**Maximum zone-centre phonon frequency without LO shift among crystals that contain antimony**

The question addressed here is which of 12 crystals that contain antimony has a maximum zone-centre phonon frequency without LO shift of 254.00 cm⁻¹, within 6.00 cm⁻¹. The maximum zone-centre phonon frequency without LO shift is calculated for one candidate at a time with PBEsol in SIESTA 5.4.2. For each candidate the mean nearest-neighbour distance is known from prior calculations, as set out below.

| candidate | structure | mean nearest-neighbour distance (Å) |
|---|---|---|
| LiSbTe2 | R-3m | 3.0119 |
| AlGa2Sb3 | I-4m2 | 2.6674 |
| AlInSbAs | Pmm2 | 2.5962 |
| GaIn2Sb2As | Imm2 | 2.6237 |
| AlGaSbAs | Pmm2 | 2.5406 |
| CaZn2SbAs | P3m1 | 2.6753 |
| CuSnSb2 | R3m | 2.6207 |
| CsLi2Sb | Heusler | 3.2890 |
| CaZn2SbN | Pmmm | 2.3309 |
| CoSnSb2 | R3m | 2.5326 |
| CaMn2Sb2 | P-3m1 | 2.7222 |
| TaFeSb | half-Heusler | 2.5551 |

Prior results for crystals that contain antimony suggest that the maximum zone-centre phonon frequency without LO shift is mostly lower where the mean nearest-neighbour distance is larger, and the search makes use of this relation.

1. Starting with CaMn2Sb2, the calculated maximum zone-centre phonon frequency without LO shift amounts to 233.33 cm⁻¹.
2. This result is too low, so a crystal with a smaller mean nearest-neighbour distance is taken next: GaIn2Sb2As, whose mean nearest-neighbour distance is 2.6237 Å. It gives 224.53 cm⁻¹.
3. Against the expectation from the rule of thumb, GaIn2Sb2As gives a value further from the target. The mean nearest-neighbour distance is therefore not the sole factor, and the search proceeds. Since the value falls short of the target, the search turns to a crystal with a smaller mean nearest-neighbour distance, namely CoSnSb2 (2.5326 Å). The result is 257.55 cm⁻¹.

This crystal thus satisfies the condition of the search, which ends here.